### Finding the strain along [010] under uniaxial stress that sets the density of ScNbO4 (Cmmm)

Question: at which strain along [010] under uniaxial stress does the density of ScNbO4 (Cmmm) reach 4.50 g/cm³, within 0.01 g/cm³? We answer this with PBE calculations in VASP. Runs are only possible at -1.5, 0, +1.5 and +3 %.

The search begins at 0 %, with a result of 4.60 g/cm³. The search stands at a value that is too high. It is known that stretching a crystal usually lowers its density. Following that, the next setting is +1.5 %. It gives 4.55 g/cm³. From a linear estimate, the target lies at about +3.0 %. We pick +3 %, the nearest available setting, and get 4.50 g/cm³. This value is close enough to the target of 4.50 g/cm³. The search took three runs.